Screening crystals of space group Pmm2 by minimum direct gap

Which of these 15 crystals of space group Pmm2 has a minimum direct gap of 1.22 eV, give or take 0.10 eV? We work through them one by one with LAK runs in VASP. Structures come from an earlier relaxation with PBEsol. Here is the mean atomic mass for every candidate, known before the search:

| candidate | mean atomic mass (u) |
|---|---|
| Sr2ZrTiO6 | 41.03 |
| Ba2ScTaO6 | 59.66 |
| SrMgHfPbO6 | 59.36 |
| LaTaPb2O6 | 83.03 |
| LiScHf2O6 | 50.49 |
| LiHf2AlO6 | 48.69 |
| CsRb5Au2Ge8 | 95.95 |
| LiHf2GaO6 | 52.96 |
| Mg3HgTe3S | 86.05 |
| Ca2LaTaO6 | 49.60 |
| KLiTa2O6 | 50.39 |
| ZrTiPb2O6 | 64.95 |
| CsLiTa2O6 | 59.77 |
| Ba2TiSnO6 | 53.72 |
| VPb2BiO6 | 77.03 |

For crystals of space group Pmm2, past results show mean atomic mass and minimum direct gap mostly moving in opposite directions: a higher mean atomic mass, a smaller minimum direct gap. That steers the search.

First candidate: Sr2ZrTiO6, with a minimum direct gap of 3.50 eV.

Since the value exceeds the target, the next candidate is LaTaPb2O6, whose mean atomic mass is higher at 83.03 u. Its result is 2.41 eV.

The last result is above the target, so the search moves to a higher mean atomic mass. CsRb5Au2Ge8, with 95.95 u, gives 1.22 eV.

So this crystal is the one the search was after. Done after three runs.